Which of 10 crystals that contain aluminium has a maximum zone-centre phonon frequency without LO shift of 358 cm⁻¹, within 20 cm⁻¹? The maximum zone-centre phonon frequency without LO shift is calculated with PET-OMAD-S in UPET 0.3.1 for one candidate at a time. Mean nearest-neighbour distance from earlier calculations, by candidate:

```
candidate	mean nearest-neighbour distance (Å)
BaAl4 (I4/mmm)	2.84
AlGa2In3As6 (P31m)	2.50
BaLaAl8 (Cmmm)	2.77
AlGa2SbAs2 (I-4m2)	2.50
Sc2Al (P6_3/mmc)	2.88
YScAl2Ga4N8 (I-4m2)	1.95
Al2RhIr (P4/mmm)	2.58
AlCuAg (R3m)	2.58
Ti4Al3Si (Cmmm)	2.75
Al4Ga2Sb5N (P3m1)	2.47
```

Among crystals that contain aluminium, a larger mean nearest-neighbour distance mostly goes with a lower maximum zone-centre phonon frequency without LO shift, according to earlier results. The search uses this.

First candidate: BaAl4. Its maximum zone-centre phonon frequency without LO shift is 324 cm⁻¹. That is too low. Next comes a crystal with a smaller mean nearest-neighbour distance: BaLaAl8, at 2.77 Å. It gives 363 cm⁻¹. This crystal satisfies the search for 358 cm⁻¹. Total: two runs.